Dependence of the mean nearest-neighbour distance of HfPbSO2 (P4/mmm) on pressure

Aim: to find the pressure at which the mean nearest-neighbour distance of HfPbSO2 (P4/mmm) reaches 2.3213 Å, within 0.0030 Å. Method: PBE calculations in CP2K. The protocol allows calculations at 0, 3, 6 and 12 GPa and at no intermediate or further settings.

First setting: 0 GPa. Result: 2.3381 Å. The current result is too high. It is known that pressure usually brings the atoms closer together, so the search moves to 3 GPa, where the value is 2.3204 Å.

The value is within the tolerance, which ends the search after two runs. By interpolation between the runs, the setting for exactly 2.3213 Å is about 2.85 GPa.